The question addressed here is at which strain along [0001] under uniaxial stress the volume per atom of Zn2SeS (R3m) equals 22.13 Å³ to within 0.02 Å³. Calculations with SevenNet-0 in SevenNet 0.13.0 are used to answer it. The available runs are restricted to the settings -1.2, 0, +1.2 and +2.4 %.

The first run, at 0 %, gives 21.89 Å³. The last value was too low. Because stretching a crystal usually gives it more volume, the search continued at +1.2 %, where the value is 22.01 Å³. A linear estimate from the last two runs places the target near +2.4 %. The closest setting available, +2.4 %, yields 22.13 Å³. This lies within the tolerance, and the search is complete after three runs.